Among 12 crystals that contain zinc, one was sought whose band gap came to 4.590 eV, to within 0.200 eV. The candidates were calculated one by one with rSCAN, using Quantum ESPRESSO. The calculations started from structures that had already been relaxed with PBE. Already known for all candidates was the mean atomic mass, as shown in the following table.

```
candidate            mean atomic mass (u)
MgZn3O4 (P3m1)                       35.6
MnZn (CsCl type)                     60.2
Ba3Mg2ZnB3O9F3 (R3)                  36.2
ZnPd (P4/mmm)                        85.9
ZnO (rock salt)                      40.7
MgZnO2 (P-4m2)                       30.4
MgZn2O3 (Imm2)                       33.8
ZnO (zinc blende)                    40.7
Mg3ZnO4 (P-43m)                      25.3
MgZnO2 (P4/mmm)                      30.4
BaZnBO3F (P-6)                       40.1
MgZnSi2O6 (R3)                       24.2
```

The selection was guided by earlier results for crystals that contain zinc, in which the band gap was mostly smaller where the mean atomic mass was higher. Starting with Mg3ZnO4, the calculation gave 3.188 eV. The result fell short of the target, and a candidate with a lower mean atomic mass was chosen, MgZnSi2O6 at 24.2 u. This gave 4.577 eV. The crystal examined last was accordingly the one being looked for.